### Search among crystals that contain sulfur for a target shear modulus

Calculations with PET-MAD-S 1.6+D3(BJ) in UPET 0.3.1 are made for one candidate after another, to find which of 17 crystals that contain sulfur has a shear modulus of 13.82 GPa within 0.70 GPa.

Earlier calculations give the volume per atom of each candidate, listed below.

```json
[
  {"candidate": "Cd4Te2SeS (Pmm2)", "volume per atom (Å³)": 30.44},
  {"candidate": "Al8Se7S (P3m1)", "volume per atom (Å³)": 24.49},
  {"candidate": "Al2Cu2SeS3 (C2)", "volume per atom (Å³)": 18.78},
  {"candidate": "Mg2TeS (P3m1)", "volume per atom (Å³)": 27.25},
  {"candidate": "HfSnSe2S2 (P-3m1)", "volume per atom (Å³)": 24.07},
  {"candidate": "Mg3Cd3TeS5 (P31m)", "volume per atom (Å³)": 25.04},
  {"candidate": "Sn4Se3S5 (P3m1)", "volume per atom (Å³)": 24.09},
  {"candidate": "In2Cu2SeS3 (C2)", "volume per atom (Å³)": 21.62},
  {"candidate": "GaInS2 (P3m1)", "volume per atom (Å³)": 23.75},
  {"candidate": "Cd2SbPS6 (Cm)", "volume per atom (Å³)": 23.11},
  {"candidate": "Bi4Sb4Te5Se6S (Pm)", "volume per atom (Å³)": 30.13},
  {"candidate": "In6Te2SeS3 (Cm)", "volume per atom (Å³)": 29.71},
  {"candidate": "Mg2Cd2SeS3 (Pmm2)", "volume per atom (Å³)": 24.44},
  {"candidate": "NaIn2AgS4 (C2/m)", "volume per atom (Å³)": 20.28},
  {"candidate": "Zn3CdS4 (P3m1)", "volume per atom (Å³)": 20.62},
  {"candidate": "WMoTe2S2 (Cm)", "volume per atom (Å³)": 21.29},
  {"candidate": "Bi2Sb2TeSe3S2 (Cm)", "volume per atom (Å³)": 28.09}
]
```

Previous calculations on crystals that contain sulfur show a tendency for the shear modulus to be lower when the volume per atom is larger, and this informs the selection.

The search begins with Mg2Cd2SeS3. Its shear modulus is calculated as 17.51 GPa.

The value lies above the target. The next candidate has a larger volume per atom: Mg2TeS, at 27.25 Å³, which gives 18.08 GPa.

Contrary to expectation, the result for Mg2TeS moved away from the target. This shows that the volume per atom alone is not decisive. The search proceeds. As the value is above the target, In6Te2SeS3 is tried next, having a larger volume per atom (29.71 Å³). It yields 14.76 GPa.

From a straight line through the last two points, a volume per atom of about 30.41 Å³ is expected to meet the target. Cd4Te2SeS comes closest at 30.44 Å³ and gives 13.58 GPa.

With the target at 13.82 GPa, this result is close enough, and the search concludes with this crystal.